The aim is to find, among 11 crystals that contain aluminium, one with a mean nearest-neighbour distance of 2.868 Å, within 0.030 Å. Candidates are calculated one at a time with PBEsol in VASP. Each candidate's mean atomic mass is known beforehand and shown in the table below.

```
candidate            mean atomic mass (u)
YAl2Ga5O12 (R3)                        34
AlGa3Cd2S8 (C2)                        51
LiAlCl4 (P-42c)                        29
AlIn3Bi4 (P3m1)                       151
La2ScAlO6 (P4/mbm)                     45
LiAlPBr (P6_3mc)                       36
Al3Ga2BN6 (P31m)                       26
Sc2V2AlGaAs2 (P2_1)                    55
AlIn3Cd2O8 (R-3m)                      52
Al2NiCu (P-6m2)                        44
LiNbAlBiO6 (Pm)                        43
```

Guiding the choice here is a trend from earlier results for crystals that contain aluminium, in which a higher mean atomic mass mostly comes with a larger mean nearest-neighbour distance.

For the first candidate, LiNbAlBiO6, the result is 1.928 Å. AlIn3Bi4 follows, as its mean atomic mass of 151 u is higher and the last result was too low. The result is 2.848 Å. Here the result falls within the tolerance, identifying this crystal as the one looked for.